The search concerns which of 14 crystals of space group P3m1 has a mean nearest-neighbour distance of 2.4009 Å to within 0.0200 Å. Candidates are evaluated one by one using CHGNet 0.3.0 in the chgnet package.

For every candidate, the mean atomic mass is already available and is listed below.

```
candidate  mean atomic mass (u)
Cd2AsCl                   83.80
MgCdS2                    50.21
Ga3SbAs2                  80.13
FeCuSeO                   53.59
Al3NiPt                   66.94
LaCeO3                    65.41
SrCeO3                    55.15
AlIn3As3P                 78.40
GaIn3N4                   58.78
ScGaIn2N4                 50.04
TiMoCN                    42.46
Si5Ge3                    44.79
GaInN2                    53.14
Al5InAs6                  58.27
```

Earlier results for crystals of space group P3m1 show that a higher mean atomic mass mostly goes with a larger mean nearest-neighbour distance, and this trend is used to guide the choice of candidates.

1. The search begins with MgCdS2, for which a mean nearest-neighbour distance of 2.5055 Å is calculated.
2. The result lies above the target, and the next candidate is therefore Si5Ge3, whose mean atomic mass is lower at 44.79 u. A value of 2.4043 Å is obtained.

With this value, the target of 2.4009 Å is reached, and this crystal was taken as the answer after two runs.